Target: a transverse strain of 0.3 % for Ga2BiAs (P3m1), within 0.1 %. The setting varied is strain along [1-100] under uniaxial stress, and the transverse strain is calculated with SevenNet-0 using SevenNet. Runs are available only at -2, -1, +1 and +2 %.

Starting at +2 % yields -0.6 %.

So far the value is too low, and a crystal that is stretched in one direction usually shrinks across it. On that basis -1 % is next. Outcome: 0.3 %. The result meets the target (0.3 %) within tolerance. Search complete.